Finding a target mean nearest-neighbour distance among crystals that contain gallium

Goal: a mean nearest-neighbour distance of 2.4182 Å, to within 0.0200 Å. The candidates are 14 crystals that contain gallium. PBE calculations in GPAW are run for one at a time.

For every candidate, the mean atomic mass is known in advance:

```
candidate	mean atomic mass (u)
GaInBi2 (R-3m)	151
AlGaNi2 (Heusler)	54
RbGa3 (I-4m2)	74
V3Cr3Ga2 (Pmm2)	56
Ga2InSn3 (I-4m2)	102
LiGa2Au (Heusler)	86
Ga2BiAs (P3m1)	106
Ta3Cr3Ga2 (Pmm2)	105
ScAl2GaS6 (R3)	36
GaCd2CuS4 (Cm)	61
AlGaBiAs (Pmm2)	95
SrZn2Ga2 (P4/nmm)	72
GaSi (zinc blende)	49
GaInP2 (R-3m)	62
```

Earlier results for crystals that contain gallium show a trend. Those with a higher mean atomic mass mostly have a larger mean nearest-neighbour distance. This guides the choice. For Ga2InSn3, the first candidate, the calculation gives 2.9244 Å. Above target, so the search turns to a lower mean atomic mass. ScAl2GaS6 has 36 u and gives 2.4220 Å. That is close enough to 2.4182 Å. The search ends after two runs.